Target mean nearest-neighbour distance for AlAgO2 (R-3m): search over biaxial strain in the (10-10) plane

At which biaxial strain in the (10-10) plane does the mean nearest-neighbour distance of AlAgO2 (R-3m) reach 1.975 Å, within 0.001 Å? Calculations with TM in VASP 6.6.1 answer this. Runs are possible only at 0, +0.8, +1.6 and +2.4 %.

At +1.6 %, the first calculation gives 1.972 Å.

With the value too low, the search moves toward +2.4 % because stretching a crystal usually moves its atoms apart. That run gives 1.975 Å. The tolerance is met, which completes the search after two runs.